At which pressure does the change in volume per atom of H2C4SN (P2_1/c) come to -9.744 %, within 0.600 %? This was determined from HSE06+D3 calculations performed in VASP. Runs are available at 1.5, 3, 4.5 and 6 GPa and at no other settings.

The first calculation, at 4.5 GPa, gave -19.070 %. The value is too low, and one point alone does not indicate the direction of the trend. A second run at 1.5 GPa gave -9.870 %. The result is within the tolerance, and no further runs were needed. In total the search took two runs.